# Finding the biaxial strain in the (001) plane that gives InCu7O4 (C2/m) a target effective hole mass

We want to find the biaxial strain in the (001) plane at which InCu7O4 (C2/m) has an effective hole mass of 1.195 mₑ, give or take 0.007 mₑ. The runs use optB88-vdW in SIESTA. The settings available for a run are 0, +1.2, +2.4 and +3.6 %, and nothing in between.

Our first setting is 0 %, which gives 1.339 mₑ. With the first run at the end of the range already too high, every remaining candidate lies on one side. The workflow picks +1.2 % and obtains 1.266 mₑ. Going by a straight line through the two latest results, the target should be at roughly +2.4 %. So we take +2.4 %, the nearest available, and obtain 1.231 mₑ. From the last two runs, a linear estimate lands at about +3.6 %. The closest setting we have is +3.6 %. There the value is 1.193 mₑ. That is close enough to 1.195 mₑ, and the search ends after four runs.